We look for the pressure that brings the mean nearest-neighbour distance of SrTi2PbO6 (P4/mmm) to 2.097 Å, within 0.002 Å, using LAK calculations in VASP 6.6.1. Only the settings 0, 3, 6, 9 and 12 GPa are available for runs.

At 0 GPa the first run gives 2.136 Å. 6 GPa is chosen next, because the value is too high and pressure usually brings the atoms closer together. It gives 2.115 Å. A straight line through the last two runs reaches the target at about 11.1 GPa. The nearest available setting is 12 GPa, which gives 2.098 Å. The result is close enough to 2.097 Å, and the search is complete after three runs.